Target: a Fermi velocity of 11.0 ×10⁵ m/s within 0.1 ×10⁵ m/s, among 11 crystals of space group P3m1 that contain gold. Each candidate is calculated in turn with PBE in GPAW. The mean nearest-neighbour distance of each candidate is known from earlier calculations:

| candidate | mean nearest-neighbour distance (Å) |
|---|---|
| InAuPdSn | 2.7850 |
| InAuSb2 | 2.7422 |
| InAgAuPd | 2.7425 |
| CuAuSnSb | 2.7314 |
| AuPdSnSb | 2.7956 |
| CdAg2Au | 2.9316 |
| InCuAuSb | 2.7175 |
| InAg2Au | 2.9373 |
| AuPdSnBi | 2.8148 |
| InAuPdGe | 2.6733 |
| AuPdSiSb | 2.6417 |

In earlier results for crystals of space group P3m1 that contain gold, the Fermi velocity is mostly higher where the mean nearest-neighbour distance is larger. Candidates are chosen accordingly.

1. First candidate: InAuSb2, giving 6.0 ×10⁵ m/s.
2. This is too low, so a crystal with a larger mean nearest-neighbour distance comes next: InAg2Au, with 2.9373 Å. It gives 11.1 ×10⁵ m/s.

The result is within the tolerance, and this crystal is the one sought.